A target Young's modulus among crystals of space group P4/mmm

The question here is which of 11 crystals of space group P4/mmm has a Young's modulus of 176.13 GPa, within 6.00 GPa. The Young's modulus is calculated for one candidate at a time with PET-OMat-S in UPET.

Earlier calculations give the volume per atom of each candidate, as listed below.

| candidate | volume per atom (Å³) |
|---|---|
| Mn4FeNi5 | 12.089 |
| TiAl5Co | 15.382 |
| Sr2ZrHfO6 | 14.355 |
| NiRuSi2 | 12.014 |
| HfZn2Al | 16.517 |
| Ti2AlRu | 15.361 |
| Zr2ZnPd | 18.708 |
| La2AlGaO6 | 11.538 |
| Mn4Co3Ni | 11.821 |
| NiCu6Pt | 12.181 |
| KGdRu2S6 | 20.130 |

Among crystals of space group P4/mmm, a larger volume per atom has mostly gone with a lower Young's modulus in earlier results, and the choice of candidates follows this.

1. The first candidate is Mn4Co3Ni, with a Young's modulus of 212.92 GPa.
2. Since the value is too high, a crystal with a larger volume per atom is chosen next. This is Sr2ZrHfO6, with 14.355 Å³, and it gives 233.86 GPa.
3. Moving away from the target, the result for Sr2ZrHfO6 runs against the rule of thumb, and volume per atom evidently is not all that counts. The search goes on. To bring the value down, the next candidate is HfZn2Al, whose volume per atom is larger at 16.517 Å³. The result is 147.40 GPa.
4. According to a linear estimate from the last two results, the target lies at a volume per atom of about 15.799 Å³. Among those left, TiAl5Co is nearest (15.382 Å³) and gives 172.41 GPa.

This crystal is therefore the one that was sought.